### Progress on screening crystals that contain titanium by formation energy

We have 11 crystals that contain titanium and want one whose formation energy is −2.829 eV/atom, give or take 0.100 eV/atom. The formation energy is calculated with PBEsol in GPAW, one candidate at a time. For each candidate, the volume per atom is known from calculations done before. The values are:

```
candidate            volume per atom (Å³)
Ti5Ni3 (P4/mmm)                      13.9
Ca2ZrTiO6 (P4/mmm)                   12.6
HfTi2Pb3O9 (Pm)                      13.1
ZrTiGe2O6 (I4mm)                     13.1
TiTaAlMo (F-43m)                     16.0
HfTi5N6 (P-6m2)                       9.7
Ti3Nb3Al2C4 (P-3m1)                  12.8
TiCO4 (Cmmm)                          8.1
TiNbO4 (I-4m2)                       12.1
ZrTiCu2 (Amm2)                       15.6
TiSiSb2O (Cm)                        20.8
```

We lean on earlier results for crystals that contain titanium, in which a larger volume per atom mostly goes together with a higher formation energy. The first candidate is ZrTiGe2O6, and it gives −2.273 eV/atom. The result is above the target, so the next pick has a smaller volume per atom. That is TiNbO4, with 12.1 Å³, and it gives −2.846 eV/atom. This meets the target: TiNbO4 comes out at −2.846 eV/atom, after two runs.